The question is at which biaxial strain in the (0001) plane the volume per atom of In2SeS (P-6m2) comes to 27.953 Å³ to within 0.060 Å³. It is answered by calculations with PBE+D3(BJ) in GPAW. No setting other than -1.6, -0.8, 0, +0.8 and +1.6 % can be used in the runs.

Run 1, at 0 %, gives 27.654 Å³. The current result is too low. It is known that stretching a crystal usually gives it more volume, so the search moves to +0.8 %, where the value is 27.941 Å³. This is within the tolerance, and the search ends.